# Target refractive index among crystals of two elements

The task is to find, among 9 crystals of two elements, a crystal with a refractive index of 2.63, within 0.05. Candidates are calculated one at a time with PBE+D3(BJ) in Quantum ESPRESSO. The geometries used here had been relaxed with PBE. Values of band gap for all candidates are available from previous calculations:

| candidate | structure | band gap (eV) |
|---|---|---|
| AlN | P6_3/mmc | 3.278 |
| CsI | CsCl type | 3.676 |
| SiC | wurtzite | 2.312 |
| AlN | zinc blende | 3.311 |
| SiC | zinc blende | 1.379 |
| SrCl2 | fluorite | 5.234 |
| AlAs | zinc blende | 1.506 |
| AlP | zinc blende | 1.625 |
| CsCl | CsCl type | 5.006 |

As a guide, earlier data on crystals of two elements show that the refractive index is mostly lower for those whose band gap is larger.

The calculation for AlAs, chosen first, gives a refractive index of 3.08. This is above the target, so the next candidate has a larger band gap: SiC (wurtzite), with a band gap of 2.312 eV. It gives 2.66. This lies inside the tolerance, which identifies this crystal as the one sought.